Among 10 crystals that contain hafnium, one is sought whose effective electron mass lies within 0.030 mₑ of 0.277 mₑ. Candidates are calculated one after the other, using PBEsol in SIESTA. Earlier calculations provide these values of the band gap:

| candidate | band gap (eV) |
|---|---|
| Sr2HfTiO6 (Pmm2) | 2.489 |
| NaHf2BiO6 (I-42m) | 2.249 |
| Ba2Hf2S3O3 (Fmmm) | 0.615 |
| Hf2SiSnO8 (I-4m2) | 3.481 |
| Ba2Hf7S16 (R-3) | 1.414 |
| Hf3Si2GeN8 (Pm) | 1.652 |
| HfSn2N4 (P2_1/m) | 0.679 |
| HfSnO4 (P4/nbm) | 2.640 |
| Zr2HfO6 (P-3m1) | 3.330 |
| KHf2BiO6 (I-42m) | 2.132 |

Within crystals that contain hafnium, the effective electron mass is mostly larger where the band gap is larger. Earlier results show this trend. It guides which candidate comes next. The search starts with Hf3Si2GeN8. The result is 0.414 mₑ. Too high. Ba2Hf7S16 is chosen next for its smaller band gap of 1.414 eV. The result is 0.933 mₑ. Ba2Hf7S16 did not behave as the rule of thumb expects. Its result went further from the target. So the band gap alone does not decide. Since we are above the target, we move to a smaller band gap. The candidate is Ba2Hf2S3O3 (0.615 eV), and it gives 0.259 mₑ. The crystal meets the target. No further candidates are needed.